To see at which shear strain between [001] and [110] NiSi2 (fluorite) attains a mean nearest-neighbour distance of 2.351 Å, within 0.002 Å, we run a sequence of calculations with PBE in GPAW 26.7.0. The calculations are limited to a fixed set of settings, namely 0, +1.8, +3.6 and +5.4 %, and no values in between are available.

A first run at 0 % yields 2.361 Å. With the first run at one end of the range and its value too high, there is only one direction left to search. +3.6 % comes next and yields 2.341 Å. A straight line through the last two runs reaches the target at about +1.8 %. The nearest available setting is +1.8 %, and it gives 2.351 Å. This is within the tolerance, and the search is complete after three runs.